## Selecting one of the films with (11-20) faces by electron affinity

Among 9 films with (11-20) faces, I searched for one with an electron affinity within 0.100 eV of 1.118 eV, calculating the candidates one at a time with HISS in the unnamed plane-wave code. I had relaxed the crystal structures with PBEsol before these calculations. Values of the band gap from earlier calculations are available for all candidates. They are listed here.

| candidate | crystal structure | film | band gap (eV) |
|---|---|---|---|
| Gd2O3(11-20) | – | 7 Å, Gd at the surface | 4.29 |
| LaGdO3(11-20) | – | 7 Å, La at the surface | 4.15 |
| GdGaO3(11-20) | – | 7 Å, Ga at the surface | 3.91 |
| GeSn4Te5(11-20) | R-3m | 8.8 Å | 0.81 |
| Ge2Pb3Te5(11-20) | – | 11 Å, Ge at the surface | 0.44 |
| GdScO3(11-20) | – | 7 Å, Sc at the surface | 4.81 |
| Hg2Pb3Te5(11-20) | – | 11 Å, Hg at the surface | 0.76 |
| Ag6TeO6(11-20) | R-3 | 10.3 Å | 1.99 |
| PbTe(11-20) | – | 11 Å, Pb at the surface | 0.23 |

I relied on a trend seen in earlier results for films with (11-20) faces: where the band gap is larger, the electron affinity mostly falls.

1. The first candidate is GdGaO3(11-20), and its electron affinity comes out as 4.152 eV.
2. Too high, so I looked for a larger band gap and took Gd2O3(11-20) (4.29 eV). The result is 1.167 eV.

This crystal is the one I was looking for.